# The pressure at which Si4Sn3C (Pm) reaches a desired lattice parameter a

This search asks which pressure gives Si4Sn3C (Pm) a lattice parameter a of 5.674 Å, to within 0.003 Å. Each step is a PBEsol calculation in SIESTA. Only the settings 0, 0.5, 1 and 2 GPa are available for calculation.

The search opens at 0 GPa with a result of 5.684 Å. So far the result is too high, and physics points the way: pressure usually shortens the lattice parameters. The search therefore tries 1 GPa and obtains 5.659 Å. Drawing a straight line through the two latest points puts the target near 0.40 GPa. At 0.5 GPa, the nearest setting we can use, the value is 5.674 Å. The value falls inside the tolerance around the target, which ends the search after three runs.

The table that follows brings the runs together in the order in which we performed them.

```
pressure (GPa)  a (Å)
0               5.684
1               5.659
0.5             5.674
```